Reaching a chosen volume per atom in Fe2Co3Ni2 (I4mm) by adjusting strain along [110] under uniaxial stress

Calculations with MEAM in LAMMPS 22 Jul 2025 are used to determine the strain along [110] under uniaxial stress at which the volume per atom of Fe2Co3Ni2 (I4mm) comes to 11.291 Å³, within a tolerance of 0.005 Å³. The calculations, however, can only be carried out at 0, +1.2, +2.4 and +3.6 %, and at no other settings.

The search opens with a run at 0 %, and the result is 11.255 Å³. The result up to this point is too low. It is known that stretching a crystal usually gives it more volume, so the setting has to be shifted accordingly, and with +2.4 % the calculation gives 11.323 Å³. If the last two results are joined by a straight line, the target falls at about +1.3 %. The closest setting on offer is +1.2 %, which gives 11.288 Å³. With this result inside the tolerance, the search stops, having taken three runs in total.